At what strain along [1-100] under uniaxial stress does the electronic permittivity of HfS2 (CdI2 type) reach 7.328, to within 0.010? Calculations with r2SCAN+D3(BJ)-ATM in the unnamed plane-wave code answer the question. Any answer has to come from a short list, since runs are available at -2, -1, 0, +1 and +2 % and nowhere in between.

We begin at 0 %, which yields 7.390. That is too high, and a single run does not show which way to go, so a second is made at −2 %. It gives 7.561. On a straight line through the last two points, the target falls at about +0.7 %. The closest setting we can use is +1 %, and it yields 7.325. Close enough to the target of 7.328, that result ends the search.